Target: mean nearest-neighbour distance of ZrTe2 (CdI2 type) equal to 2.8448 Å, within 0.0020 Å. The pressure needed is found from LDA calculations in Quantum ESPRESSO. Runs are possible only at the following settings: 0, 2, 4 and 6 GPa.

A first run at 0 GPa gives 2.8608 Å. Because pressure usually brings the atoms closer together, and the value obtained so far is too high, the search was moved to 2 GPa. This run gave 2.8442 Å. The result lies within the tolerance of the target, so the search was ended after two runs. Interpolation between the runs puts the exact value of 2.8448 Å at about 1.93 GPa.